The minimum direct gap of Ga2In2Se3S (P3m1) depends on the biaxial strain in the (0001) plane. Which biaxial strain in the (0001) plane gives 1.50 eV, within 0.04 eV? r2SCAN+D3(BJ) calculations in GPAW are used to find out. Runs are available only at -2, -1, 0, +1 and +2 %.

Starting at 0 % gives 1.08 eV. This is below the target. To find the direction, a second run is made at -2 %. It gives 1.49 eV. That is close enough to 1.50 eV. Search done after two runs.